**Screening crystals of four elements by band gap**

Which of 10 crystals of four elements has a band gap of 1.6 eV, within 0.1 eV? The band gap is calculated with r2SCAN in GPAW, one candidate at a time. The structures used here come from an earlier relaxation with PBEsol.

The table below lists the mean atomic mass of every candidate, known beforehand.

```
candidate           mean atomic mass (u)
TlGeI2Br (Cm)                      122.1
Zn6As2PBr3 (P1)                     67.7
Hg2GePbO6 (R32)                     77.7
Sr2HfTiO6 (P4/m)                    49.8
Ga3In3As2N4 (P3m1)                  63.3
NaAgRe2O8 (I-4)                     52.6
Al2In2AsP3 (Amm2)                   56.4
CaAuPdSi2 (I-4m2)                   79.9
CrMoGe2S2 (P2/m)                    59.6
LuYSc2O6 (P4/mmm)                   45.0
```

Among crystals of four elements, a higher mean atomic mass mostly goes with a smaller band gap, as earlier results show. The search uses this to pick candidates.

Starting with CrMoGe2S2, the band gap comes out as 0.0 eV. The result is too low. With a lower mean atomic mass of 45.0 u, LuYSc2O6 is next and gives 3.0 eV. From a straight line through the two latest results, the target lies at a mean atomic mass of roughly 51.8 u. We take NaAgRe2O8, with 52.6 u, and obtain 2.5 eV. The result is too high. With a higher mean atomic mass of 56.4 u, Al2In2AsP3 is next and gives 1.6 eV. This is the crystal sought. It was found after four runs.